### The strain along [110] under uniaxial stress required for a chosen volume per atom in ZrO2 (P4_2/nmc)

The volume per atom of ZrO2 (P4_2/nmc) depends on the strain along [110] under uniaxial stress. We seek the setting that gives 11.66 Å³, within 0.01 Å³, using calculations with PBE in GPAW. Only the settings 0, +1, +2 and +3 % may be used for runs. Intermediate values are not accessible.

A first calculation at 0 % gives a value of 11.44 Å³. Because stretching a crystal usually gives it more volume, a result that is too low tells us on which side of the current setting to look. The next run uses +1 % and yields 11.51 Å³. A linear estimate from the last two results places the target near +3.1 %. We therefore run at +3 %, the nearest setting available, and obtain 11.66 Å³. This value is close enough to 11.66 Å³, and the search is complete after three runs.